**A search of crystals of two elements for a target isotopically pure lattice thermal conductivity at 300 K**

This section shows how to search a set of 11 crystals of two elements for an isotopically pure lattice thermal conductivity at 300 K of 33.25 W/(m K), within 2.00 W/(m K). The isotopically pure lattice thermal conductivity at 300 K of each candidate is calculated in turn with PET-OMat-S in UPET.

The following table gives the transverse speed of sound for every candidate. These values were obtained in earlier calculations.

```
candidate     structure  transverse speed of sound (km/s)
BaTe          rock salt                             1.801
Si4Ge              C2/m                             4.420
CaTe          rock salt                             2.353
SiO2             P3_221                             4.179
AlSb        zinc blende                             2.628
Li2S       antifluorite                             4.452
CdSe        zinc blende                             1.712
BaS           rock salt                             2.404
Si3N4            P6_3/m                             6.130
GeO2             P3_221                             2.617
InAs        zinc blende                             2.219
```

To choose among the candidates, we can draw on earlier results for crystals of two elements. In these, crystals with a higher transverse speed of sound mostly have a higher isotopically pure lattice thermal conductivity at 300 K.

To begin with, we calculate SiO2 and find an isotopically pure lattice thermal conductivity at 300 K of 5.63 W/(m K). Because this is too low, the next run is for Li2S, a crystal with a higher transverse speed of sound (4.452 km/s). It yields 11.91 W/(m K). Since the value is too low, the next candidate should have a higher transverse speed of sound. We take Si3N4 (6.130 km/s) and find 159.96 W/(m K). At this point the search has no crystal to propose. With 33.25 W/(m K) as the goal, the results so far and the rule we followed indicate a transverse speed of sound between 4.452 km/s and 6.130 km/s for the wanted crystal. None of the remaining candidates has a value in that range. For reference, the closest result was that of Li2S, at 11.91 W/(m K).